Which biaxial strain in the (11-20) plane brings the density of Mg4Ta2O9 (P-3c1) to 6.10 g/cm³ within 0.02 g/cm³? Runs with r2SCAN in VASP 6.6.1 answer this. We can only run the calculations at -1.5, 0, +1.5 and +3 %.

A first calculation at 0 % returns 6.21 g/cm³. The current value is too high, and stretching a crystal usually lowers its density. We therefore try +1.5 % and get 6.10 g/cm³. The result meets the tolerance. We stop here.